Which of 9 crystals with the antifluorite structure has a Fermi velocity of 12.749 ×10⁵ m/s, within 0.400 ×10⁵ m/s? We calculate the Fermi velocity for one candidate at a time, with AM05 in SIESTA. The table below lists the volume per atom of every candidate, taken from earlier calculations.

```
candidate,volume per atom (Å³)
In2Cu,20.638
In2Ni,19.231
In2Ag,23.845
Al2Au,18.119
In2Au,23.354
Al2Pt,17.188
V2Ni,13.922
Al2Cu,15.733
Al2W,18.480
```

In earlier results for crystals with the antifluorite structure, the Fermi velocity mostly rises with the volume per atom, so a larger volume per atom points to a higher Fermi velocity. This guides our choice.

The calculation for Al2Pt, the first candidate, gives 9.995 ×10⁵ m/s. Too low. We pick a crystal with a larger volume per atom, In2Ni (19.231 Å³), and get 9.475 ×10⁵ m/s. This is a step in the wrong direction: In2Ni breaks the rule of thumb. More than volume per atom matters here, and we keep looking. Since the value is too low, the next candidate has a larger volume per atom: In2Au with 23.354 Å³, giving 11.788 ×10⁵ m/s. That is too low, so the next crystal should have a larger volume per atom: In2Ag, with 23.845 Å³. It gives 12.676 ×10⁵ m/s. That matches 12.749 ×10⁵ m/s closely enough, and we have found our crystal.